### Adjusting the transverse speed of sound of Ge3Sn3N8 (Imm2) by share of Ge replaced by Si

At which share of Ge replaced by Si does Ge3Sn3N8 (Imm2) have a transverse speed of sound of 4.343 km/s, within 0.020 km/s? Calculations with PBEsol in the unnamed code provide the answer. Runs exist for 0, 33.3, 66.7 and 100 % and for no other settings, so the question has to be answered on this grid.

The search begins at 0 %, where the value is 4.070 km/s. Since the first run, made at the end of the range, gave a value that was too low, every setting that could raise it lies on the same side. We take 33.3 % next and find 4.265 km/s. The change was in the right direction, yet too small. Going further, to 66.7 %, gives 4.330 km/s. The result therefore meets the target of 4.343 km/s within the tolerance, and we end the search.

The following table summarises the runs made, keeping the order in which they were done.

| share replaced (%) | transverse speed of sound (km/s) |
|---|---|
| 0 | 4.070 |
| 33.3 | 4.265 |
| 66.7 | 4.330 |